You wanted to know what thickness of a film with (110) faces brings the mean nearest-neighbour distance of BeO (P4_2/mnm) to 1.591 Å, give or take 0.003 Å. I ran r2SCAN calculations in the unnamed code to find out. The calculations can only be run at 4.9, 8.2, 11.4 and 14.7 Å.

The first run, at 8.2 Å, gave 1.571 Å.
Since the result is below the target and one run says nothing about the direction, I ran a second calculation at 14.7 Å, which came to 1.590 Å.
That falls within the tolerance, so no further runs were needed.